Problem: find the shear strain between [110] and [001] for which the calculated band gap of CsPbBr3 (cubic perovskite) lies within 0.004 eV of 1.394 eV. Method: PBEsol, in the unnamed plane-wave code. Only the following settings are available for runs: 0, +1.8, +3.6 and +5.4 %.

The first run, at +5.4 %, gives 1.339 eV.
An initial calculation at the limit of the range gave a value below the target. Only settings in one direction are therefore left, and +1.8 % follows with 1.395 eV.
Since this is within the tolerance, the search is finished after two runs.
Between the runs, interpolation puts the exact target of 1.394 eV at about +1.86 %.